### PbAs2O6 (P-31m): adjusting pressure to reach a chosen volume per atom

At which pressure does the volume per atom of PbAs2O6 (P-31m) come to 12.69 Å³, within 0.05 Å³? We answer this with PET-OMat-S runs in UPET. The only settings we can calculate are 0, 2.5, 5, 7.5 and 10 GPa.

We start at 7.5 GPa and get 12.48 Å³.

So far the value is too low, and pressure lowers the volume per atom. This points to 2.5 GPa as the next setting. It gives 12.97 Å³.

A straight line through the last two runs reaches the target at about 5.4 GPa. The nearest available setting is 5 GPa, and it gives 12.71 Å³.

This meets the target of 12.69 Å³, so no further runs are needed.